Goal for BaCa2Ti3O9 (Cmmm): find the pressure that gives a density of 4.80 g/cm³, to within 0.01 g/cm³. Runs are done in VASP at the r2SCAN level. We can set up runs at 0, 1.5, 3, 4.5 and 6 GPa and at no other setting.

Starting at 0 GPa, the calculation gives 4.69 g/cm³.

So far the value is too low. Known from physics: pressure raises the density. Next run uses 3 GPa and gives 4.77 g/cm³.

Drawing a straight line through the two latest results points to roughly 4.1 GPa. At 4.5 GPa, the nearest setting, the value is 4.80 g/cm³.

Close enough to 4.80 g/cm³. Stopped after three runs.